For ScPb2SbO6 (P4/mmm), the mean nearest-neighbour distance should reach 2.1752 Å, give or take 0.0020 Å. The setting varied is the pressure, and each run uses CHGNet 0.3.0 in the chgnet package. Runs are available only at the following settings: 0, 2, 4, 6 and 8 GPa.

The first run, at 0 GPa, gives 2.1829 Å. The value so far is too high. Since pressure usually brings the atoms closer together, the next setting to try is 4 GPa, and it gives 2.1672 Å. A straight line through the last two runs reaches the target at about 2.0 GPa. The nearest available setting is 2 GPa, which gives 2.1741 Å. This is close enough to 2.1752 Å, so no further runs are needed.